# Matching a wanted band gap within crystals that contain indium

Among 11 crystals that contain indium, one with a band gap of 0.287 eV, within 0.050 eV, is sought. Calculations use vdW-DF2 in SIESTA 5.4.2, for one candidate at a time. These calculations start from structures relaxed beforehand with PBEsol. We already know the mean atomic mass of every candidate. The values are listed here.

<table>
<tr><th>candidate</th><th>mean atomic mass (u)</th></tr>
<tr><td>ScInN2 (P3m1)</td><td>46.9</td></tr>
<tr><td>Sc4AlInN6 (Cm)</td><td>33.8</td></tr>
<tr><td>Al2In (P-3m1)</td><td>56.3</td></tr>
<tr><td>Ga3InSb2P2 (Fmm2)</td><td>78.7</td></tr>
<tr><td>Ga2In2Te3Se (Pmm2)</td><td>103.9</td></tr>
<tr><td>GaInSbAs (R3m)</td><td>95.3</td></tr>
<tr><td>InGaZnO4 (R3m)</td><td>44.8</td></tr>
<tr><td>GaInCu2Te4 (I-4)</td><td>102.8</td></tr>
<tr><td>GaInN2 (P6_3mc)</td><td>53.1</td></tr>
<tr><td>AlIn3AsN3 (Pm)</td><td>61.0</td></tr>
<tr><td>Al2GaInP4 (R3m)</td><td>45.3</td></tr>
</table>

Earlier work on crystals that contain indium shows a trend. A higher mean atomic mass mostly comes with a smaller band gap. The next candidate is chosen with this in mind. We start with Ga3InSb2P2. The calculated band gap is 0.000 eV. This lies below the target. We therefore try AlIn3AsN3, whose mean atomic mass is lower, at 61.0 u. Its result is 0.000 eV. The value falls short of the target. A lower mean atomic mass is called for. ScInN2 has 46.9 u and gives 1.239 eV. From the last two results, a linear estimate gives a mean atomic mass of about 57.7 u. Among the remaining crystals, Al2In is nearest, at 56.3 u. The calculation gives 0.000 eV. A linear estimate from the last two results points to a mean atomic mass near 54.1 u. The closest remaining candidate is GaInN2 (53.1 u). Its result is 0.314 eV. This meets the target of 0.287 eV, so the search ends here.